The aim here is to find the biaxial strain in the (0001) plane for which GeSn (R3m) has a density of 5.496 g/cm³, within 0.006 g/cm³, using PBEsol calculations in VASP. Runs are limited to 0, +0.5, +1 and +1.5 %, and no intermediate settings are available.

The first run, at 0 %, gives 5.532 g/cm³. So far the value is too high. It is known that stretching a crystal usually lowers its density. The search therefore moves to +0.5 %, which gives 5.495 g/cm³. The target value is thus reached within the tolerance, and the search ends at this point.